The task is to find which of 11 crystals of space group Cmmm has a formation energy of -1.11 eV/atom, within 0.07 eV/atom. The formation energy is computed with HSE06 in the unnamed plane-wave code, one candidate at a time. For each candidate we already have the volume per atom from previous calculations, as listed here:

```
candidate  volume per atom (Å³)
InMoO4                     11.9
V5Ir                       13.0
HfW2N                      14.6
Zr3NbC4                    12.4
Al7Cu                      15.7
SrZn2O3                    14.0
TaNbMo4                    16.1
Al4Ni3Pt                   12.4
GaMoO4                     10.3
AlMoO4                      9.7
Co2IrSn3                   17.5
```

We rely on a trend seen earlier for crystals of space group Cmmm: where the volume per atom is larger, the formation energy is mostly higher as well. This helps decide which candidate comes next.

Run 1: AlMoO4, giving -2.36 eV/atom. To bring the value up toward the target, we try a larger volume per atom. SrZn2O3, at 14.0 Å³, gives -1.72 eV/atom. Since the value is too low, the next choice is Al7Cu, whose volume per atom of 15.7 Å³ is larger. It yields -0.01 eV/atom. A straight line through the last two results suggests a volume per atom near 14.6 Å³. HfW2N, at 14.6 Å³, is the nearest remaining candidate and yields -0.28 eV/atom. Result of the search: no match. The values computed so far, read against the search rule, place the required volume per atom between 14.0 Å³ and 14.6 Å³. None of the candidates we have not yet tried lies in that range. The value for SrZn2O3, -1.72 eV/atom, was the closest.